**Identifying a crystal with a given band gap among crystals that contain scandium**

To determine which of 13 crystals that contain scandium has a band gap of 4.6 eV (tolerance 0.2 eV), successive r2SCAN+D3(BJ) calculations were performed in GPAW 26.7.0, one candidate at a time.

The table below gives the volume per atom of every candidate as known from previous calculations.

| candidate | structure | volume per atom (Å³) |
|---|---|---|
| ScHO2 | P2_1/m | 8.890 |
| ScHO2 | Cmc2_1 | 10.454 |
| ScTaP2Cl2 | P-6m2 | 19.238 |
| ScHO2 | Pnma | 9.764 |
| ScHO2 | R-3m | 9.931 |
| ScNbTe2Se2 | P-6m2 | 25.803 |
| Sc2Te2S | Cm | 26.565 |
| ScHO2 | P6_3/mmc | 9.933 |
| ScCl3 | R-3 | 25.222 |
| ScSbTe3 | P3m1 | 35.218 |
| ScAlCl6 | R3 | 23.563 |
| ScAlSe3 | P3m1 | 24.359 |
| ScInTe3 | P3m1 | 34.433 |

For crystals that contain scandium, previous calculations indicate that those with a larger volume per atom mostly have a smaller band gap, and the next candidate was chosen on this basis.

1. The first candidate, Sc2Te2S, gave a band gap of 0.3 eV.
2. With the result below the target, the search moved to ScHO2 (P2_1/m), whose volume per atom is smaller at 8.890 Å³, and obtained 4.6 eV.

The calculation for ScHO2 (P2_1/m) gave 4.6 eV, which satisfies the target of 4.6 eV. In total, two runs were required.